To locate the thickness of a hydrogen-capped film with (10-10) faces at which SiGe (wurtzite) attains a band gap of 0.524 eV within 0.020 eV, we performed PBEsol calculations in Quantum ESPRESSO 7.5 at several settings. The setup permits computations at 6.8, 10.1, 13.5 and 16.9 Å, and no further settings are included in the series.

Starting at 13.5 Å, we obtain 0.609 eV.

Since the value is too high and a single point cannot indicate which way to proceed, a second run at 16.9 Å follows. It gives 0.533 eV.

This lies within the tolerance around the target of 0.524 eV, so the search ends here after two runs.